### The density of Na6BiSb (P-6m2) as a function of the strain along [0001] under uniaxial stress

The aim here is to find the strain along [0001] under uniaxial stress at which Na6BiSb (P-6m2) has a density of 3.447 g/cm³, to within 0.006 g/cm³, using LDA in SIESTA. The choice is restricted to the settings -1, 0, +1 and +2 %, since runs are possible at these values only.

The first run, at 0 %, gives 3.459 g/cm³. It is well established that stretching a crystal usually lowers its density. With the current value too high, the sensible next choice is +2 %, and it yields 3.401 g/cm³.

Because the target sits between the values at 0 % and +2 %, we choose +1 % next and obtain 3.429 g/cm³. This search finds no suitable setting. The closest result is 3.459 g/cm³, from 0 %, and it belongs to the neighbouring pair 0 % and +1 %, whose results lie on either side of the target of 3.447 g/cm³ without either being within the tolerance. A straight line between them reaches the target at roughly +0.4 %.